Among 12 crystals that contain zirconium, a crystal with a density of states near the Fermi level of 0.24 states/eV per atom, within 0.01 states/eV per atom, is sought. Each candidate is calculated in turn with r2SCAN using GPAW 26.7.0. All structures were relaxed with PBE before these calculations. For every candidate, the mean atomic mass is known in advance, as listed here.

```
candidate	structure	mean atomic mass (u)
ZrTaC2	P4/mmm	74.05
ZrTiGe2	Pmn2_1	71.09
Zr2Nb2N3	I4/mmm	58.61
ZrTiSi2	P2_1/m	48.82
ZrCo	CsCl type	75.08
ZrBe5	P6/mmm	22.71
Zr2HfN3	I4/mmm	67.16
ZrTi2N3	P-3m1	38.16
ZrZn2	cubic Laves	73.99
ZrNiRuSi2	I-4m2	61.43
ZrNbC2	P4/mmm	52.04
ZrTaSi2	Pmm2	82.09
```

As a guide, earlier data on crystals that contain zirconium show that the density of states near the Fermi level is mostly higher for those whose mean atomic mass is higher.

For ZrTi2N3, the first candidate, the density of states near the Fermi level comes out as 0.36 states/eV per atom.

Too high. Moving to a lower mean atomic mass, the next candidate is ZrBe5 (22.71 u), with a result of 0.23 states/eV per atom.

This lies inside the tolerance, which identifies this crystal as the one sought.